For MgCl2 (single layer), the share of Cl replaced by Br is varied until the ionisation energy reaches 9.20 eV within 0.05 eV, with each run calculated by HSE06 in VASP 6.6.1. The crystal structures had been relaxed with PBEsol before these calculations. At settings other than 0, 16.7, 66.7, 83.3 and 100 %, no runs could be done.

At 83.3 %, the first calculation gives 8.19 eV. Too low so far, and with only one run the direction is not known. A second run at 66.7 % gives 8.41 eV. From a straight line through the last two runs, the target should be reached near 7 %. The run at 0 %, the nearest available setting, gives 9.20 eV. The difference from the target is within the tolerance, and the search was complete after three runs.